### Biaxial strain in the (001) plane as a route to a target minimum direct gap in Zn4HgTeSe4 (Imm2)

Task: find the biaxial strain in the (001) plane that gives Zn4HgTeSe4 (Imm2) a minimum direct gap of 0.328 eV, within 0.004 eV. The answer comes from PBE calculations done in Quantum ESPRESSO 7.5. A run can be set up at -2.4, -1.2, 0, +1.2 and +2.4 %, but not at any other setting.

The first run, at +2.4 %, gives 0.382 eV. An end setting was tried first, and the value it gave lies above the target. The remaining candidates are therefore all on one side. 0 % is next and yields 0.352 eV. Drawing a straight line through the last two results puts the target near −1.9 %. The next run is at −2.4 %, the nearest setting available, and gives 0.295 eV. A linear estimate from the last two runs points to about −1.0 %. The closest setting on offer is −1.2 %. It gives 0.327 eV. That meets the target within the tolerance, so the search finishes with four runs.